# Sb2Te3 (R-3m): finding the biaxial strain in the (0001) plane that gives the wanted band gap

Here we look for a biaxial strain in the (0001) plane that brings the band gap of Sb2Te3 (R-3m) to 0.244 eV. The tolerance is 0.010 eV. The runs use r2SCAN+D3(BJ) in VASP. Only a fixed set of settings can be run: -1, 0, +1 and +2 %.

Our first setting is 0 %. It gives 0.309 eV. This is above the target. One point alone shows no direction, so we add a run at −1 %. It gives 0.372 eV. A straight line through the last two runs reaches the target at about +1.0 %. The nearest available setting is +1 %. It gives 0.239 eV. That is within the tolerance, so the search stops here.